The search covers 13 crystals of three elements for a maximum zone-centre phonon frequency without LO shift of 570.62 cm⁻¹, within 20.00 cm⁻¹. Each candidate is run separately with PET-MAD-S 1.6 in UPET.

Earlier calculations give the bulk modulus of each candidate:

| candidate | structure | bulk modulus (GPa) |
|---|---|---|
| SiGe4Sn | P3m1 | 61.0 |
| YInN2 | R-3m | 185.0 |
| Cd8Se5S3 | C2/m | 70.3 |
| TaVN | P3m1 | 243.0 |
| GaBiN2 | P4/mmm | 157.8 |
| Al4SiC2 | R3m | 103.0 |
| ScInN2 | I4_1/amd | 194.2 |
| Al4Sb3As | Amm2 | 54.0 |
| KSbSe2 | P2/c | 15.7 |
| Ti3VB4 | Pm | 181.1 |
| Al3AsP2 | Imm2 | 75.1 |
| CsKCl2 | Cmcm | 15.6 |
| In2Ag3Au3 | Pmm2 | 79.2 |

Among crystals of three elements, those whose bulk modulus is higher have mostly shown a higher maximum zone-centre phonon frequency without LO shift in earlier results. The search uses this as a guide.

1. KSbSe2 comes first. Its maximum zone-centre phonon frequency without LO shift is 219.35 cm⁻¹.
2. To go up, the next choice is GaBiN2, whose bulk modulus of 157.8 GPa is higher. It gives 284.15 cm⁻¹.
3. The result is too low. Next comes TaVN, whose bulk modulus is higher (243.0 GPa). It gives 559.91 cm⁻¹.

This is the crystal that was wanted, and the search ends.